The Fermi velocity of MgB2 (P6/mmm) as a function of biaxial strain in the (11-20) plane

The question for MgB2 (P6/mmm) is at which biaxial strain in the (11-20) plane its Fermi velocity reaches 8.39 ×10⁵ m/s, within 0.01 ×10⁵ m/s. We answer it with PBE calculations in VASP 6.6.1. It is worth keeping in mind that the runs are limited to a fixed set of settings, namely -2.4, -1.6, -0.8 and 0 %.

Our first run is at −0.8 %. It gives 8.37 ×10⁵ m/s. We are below the target, and with only one run the way forward is not clear. At −1.6 % the value is 8.43 ×10⁵ m/s. Since −1.6 % and −0.8 % are adjacent settings and the target of 8.39 ×10⁵ m/s lies between their results, the search cannot be refined any further. Neither result is within the tolerance. We report −0.8 % as the closer one, with 8.37 ×10⁵ m/s. Drawing a straight line between the two results, the target would be reached at about −1.07 %.